### Dependence of the lattice parameter c of K2ZrMoO6 (P4/mmm) on the pressure

At what pressure does the lattice parameter c of K2ZrMoO6 (P4/mmm) come to 8.149 Å, within 0.008 Å? To find out, calculations were run with PET-OMat-S in UPET 0.3.1. Calculations are available only at the settings 0, 2, 4, 6 and 8 GPa.

The initial run is made at 0 GPa and gives 8.197 Å.

At this stage the value was too high. It is known that pressure usually shortens the lattice parameters. The search therefore turned to 2 GPa, and the result was 8.150 Å. Since this value is within the tolerance of the target value, no further runs are needed.